Setting the Fermi velocity of LaTe (rock salt) through adjustment of the pressure

Using the unnamed code with PBEsol, a series of runs is made to locate the pressure at which the Fermi velocity of LaTe (rock salt) matches 6.954 ×10⁵ m/s to within 0.020 ×10⁵ m/s. Calculations can be run only at the following settings: 0, 1.5, 3 and 4.5 GPa.

Starting at 0 GPa yields 6.468 ×10⁵ m/s.

Next is 1.5 GPa, which gives 6.650 ×10⁵ m/s. It was chosen because the first run, at an extreme of the range, gave a value below the target, so only one side of the range was left to search.

A straight line through the last two runs reaches the target at about 4.0 GPa. The nearest available setting is 4.5 GPa, which gives 6.962 ×10⁵ m/s.

That lies within tolerance of the target of 6.954 ×10⁵ m/s, and the search stops after three runs.

The runs described above are listed in the table below in the order in which they were carried out.

```
pressure (GPa)	mean Fermi velocity (×10⁵ m/s)
0	6.468
1.5	6.650
4.5	6.962
```